Selecting from crystals of four elements by shear modulus

This search aimed to find, among 13 crystals of four elements, one whose shear modulus came within 2.00 GPa of 72.45 GPa. Each candidate was calculated in turn with SevenNet-l3i5 using SevenNet.

Values of the formation energy for all candidates came from earlier calculations and are shown below.

```
candidate,structure,formation energy (eV/atom)
Sc4AlGaN6,Cm,-1.45
AlGaPbO4,Cc,-2.08
GaCuAgPt,Pmmm,-0.24
VNi2Pd3Si3,Amm2,-0.54
LaLuSO2,P3m1,-2.79
CdHgTeS,P3m1,-0.29
Zn4SiGe3As8,C2,-0.15
Mn4FeNiB4,C2/m,-0.35
YAlGa2O6,R3,-2.48
Zn4Cu2AuRh,Pmmm,-0.22
Sr2ZrTiO6,P4/mmm,-3.15
HfPbO2F2,R3m,-2.84
Ba2ZrNbO6,Fm-3m,-2.98
```

Among crystals of four elements, earlier results had shown that a higher formation energy was mostly accompanied by a lower shear modulus. I used this to choose the next candidate.

The first candidate was Sr2ZrTiO6, whose shear modulus came out as 90.88 GPa. As the result lay above the target, AlGaPbO4 was taken next for its higher formation energy of -2.08 eV/atom, and it gave 32.56 GPa. From the last two results, a straight line suggested a formation energy of about -2.81 eV/atom. Among those left, LaLuSO2 was nearest at -2.79 eV/atom, and its result was 18.81 GPa. The calculation for LaLuSO2 did not follow the rule of thumb and led away from the target, so the formation energy was not the only factor. Further candidates were then tried. As the result lay below the target, Ba2ZrNbO6 was taken next for its lower formation energy of -2.98 eV/atom, and it gave 72.61 GPa. It was thus the crystal the search had aimed at, and no further candidates were examined.